We looked for the pressure at which the lattice parameter a of AlAs (zinc blende) comes to 5.5853 Å, allowing a tolerance of 0.0080 Å. Each run used PBEsol in VASP. Bear in mind that we can only look at 0, 2, 4 and 8 GPa, since those are the settings for which runs can be done here.

Starting from 8 GPa, the first result is 5.5112 Å. The value so far is too low. Since pressure usually shortens the lattice parameters, the next setting to try is 2 GPa, which gives 5.6319 Å. A straight-line estimate through the last two runs lands at about 4.3 GPa. Since 4 GPa is the nearest available setting, that was run next, giving 5.5878 Å. The search is finished: the result lies within the tolerance, reached in three runs.